Share of Na replaced by K needed for a chosen Debye temperature in NaH (rock salt)

Which share of Na replaced by K brings the Debye temperature of NaH (rock salt) to 423 K within 9 K? Runs with PET-OMAD-S in UPET answer this. We can only run the calculations at 0, 25, 50, 75 and 100 %.

The first run, at 50 %, gives 374 K. Below target. With only one run the direction is unclear, so we test 75 %, which gives 338 K.

The linear estimate is about 16 %. We use 25 %, the nearest setting, and obtain 421 K. This is within the tolerance, so the search ends.